The task is to find the biaxial strain in the (0001) plane for which the mean nearest-neighbour distance of NaRhO2 (R-3m) equals 2.1556 Å, allowing 0.0020 Å. Runs are done with PBEsol in SIESTA 5.4.2. We are restricted to -3, -1.5, 0, +1.5 and +3 %. Any other setting cannot be run.

Run 1, at 0 %, gives 2.1439 Å. As the value is too low and stretching a crystal usually moves its atoms apart, the search moves to +1.5 %. This gives 2.1561 Å. This is close enough to 2.1556 Å, so the search ends here, after two runs. For exactly 2.1556 Å, interpolation between the runs gives a setting of about +1.44 %.